This section seeks, among 9 crystals that contain aluminium, one whose bulk modulus is 107.1 GPa within 5.0 GPa. Each candidate is calculated in turn with SevenNet-l3i5 in SevenNet 0.13.0.

Earlier calculations give the formation energy of each candidate, as listed below.

| candidate | structure | formation energy (eV/atom) |
|---|---|---|
| Al6Co | I4/mmm | -0.2056 |
| Al4SbAs3 | Amm2 | -0.3885 |
| Al2GaCd3Bi3Te3 | Cm | -0.2049 |
| Al2GaInO6 | Cm | -2.3132 |
| Ti2Al9NiPt3 | R3 | -0.6536 |
| TiAl4C4 | P-3m1 | -0.2835 |
| GaAlSb2 | Pmn2_1 | -0.1528 |
| Al3InAs3P | Amm2 | -0.4538 |
| CaLaAlO4 | I4mm | -3.1923 |

Among crystals that contain aluminium, a higher formation energy has mostly gone with a lower bulk modulus in earlier results, and the choice of candidates follows this.

The first candidate is TiAl4C4, with a bulk modulus of 168.2 GPa.

Since the value is too high, a crystal with a higher formation energy is chosen next. This is Al2GaCd3Bi3Te3, with -0.2049 eV/atom, and it gives 35.5 GPa.

Too low a result points to a lower formation energy, and Al6Co, at -0.2056 eV/atom, is calculated next, yielding 105.5 GPa.

This crystal is therefore the one that was sought.